For Si3Ge2SnN8 (C2/m), the strain along [100] under uniaxial stress was sought at which the minimum direct gap equalled 0.82 eV to within 0.01 eV. All runs used LDA in SIESTA 5.4.2. The available runs covered 0, +1.2, +2.4 and +3.6 %, and nothing in between or beyond.

The starting point was 0 %. The result was 1.11 eV.

The search started from an end setting, where the value was found to be too high. This left settings on one side only. +1.2 % followed and yielded 1.01 eV.

The last two runs, joined by a straight line, indicated about +3.5 %. At +3.6 %, the closest available, the result was 0.82 eV.

This satisfied the target value, 0.82 eV, within the tolerance. The search was stopped after three runs.